# Biaxial strain in the (0001) plane needed for a chosen strain normal to the plane in Ti3Ta3Si2C4 (P3m1)

We look for the biaxial strain in the (0001) plane at which Ti3Ta3Si2C4 (P3m1) has a strain normal to the plane of 1.591 %. A deviation of up to 0.100 % is accepted. Each run is a PBE calculation with the unnamed plane-wave code. Runs can be done at -1.6, -0.8, +0.8 and +1.6 % and nowhere else. Any answer has to come from one of these settings.

We start at -0.8 %. The result is 0.794 %. The last result is too low. The relevant physics is that a crystal that is stretched in a plane usually gets thinner across it. -1.6 % lies on the side this suggests. Its result is 1.618 %. That is within the tolerance of the target. The search ends here. If exactly 1.591 % is needed, interpolation points to about -1.574 %.